Calculations with PBEsol in VASP 6.6.1 are used to find at which biaxial strain in the (001) plane the volume per atom of CdS (rock salt) comes to 20.50 Å³, within 0.06 Å³. The available settings are 0, +1.5, +3 and +4.5 %. No other settings can be run.

The first run, at 0 %, gives 19.74 Å³. The current result is too low. It is known that stretching a crystal usually gives it more volume. This points to +1.5 %, which gives 20.12 Å³. A linear estimate from the last two runs puts the target near +3.0 %. We run at +3 %, the closest setting, and get 20.51 Å³. This is within the tolerance, so the search ends.

All runs described above are listed here in order.

| strain (%) | volume per atom (Å³) |
|---|---|
| 0 | 19.74 |
| 1.5 | 20.12 |
| 3 | 20.51 |